To find which of 11 crystals of space group I4/mmm reaches an effective hole mass of 1.777 mₑ within 0.060 mₑ, the candidates are calculated in turn with PBE in the unnamed code.

Previous calculations have determined the band gap of each candidate. These values are collected in the table below.

\begin{tabular}{lr}
\hline
candidate & band gap (eV) \\
\hline
Sr3Ti2O7 & 1.9 \\
CdPb2F6 & 3.4 \\
Rb3Na2Br5 & 3.8 \\
Ba3In2O6 & 1.0 \\
LiAuO & 1.0 \\
Sr3Sn2O7 & 1.9 \\
YAl2GaN4 & 1.5 \\
Sc3Al2N5 & 0.3 \\
CdPb2Cl6 & 2.0 \\
Cs2RbF3 & 5.2 \\
Ba3Zr2S7 & 0.5 \\
\hline
\end{tabular}

The choice of candidates is guided by earlier results for crystals of space group I4/mmm: there, a larger band gap mostly comes with a larger effective hole mass.

The first calculation is for Sc3Al2N5. Its effective hole mass comes out as 0.327 mₑ.

The last result falls short of the target, so Rb3Na2Br5 is calculated next, with a larger band gap of 3.8 eV. It gives 1.748 mₑ.

The search is complete after two runs, because this crystal matches the target within the tolerance.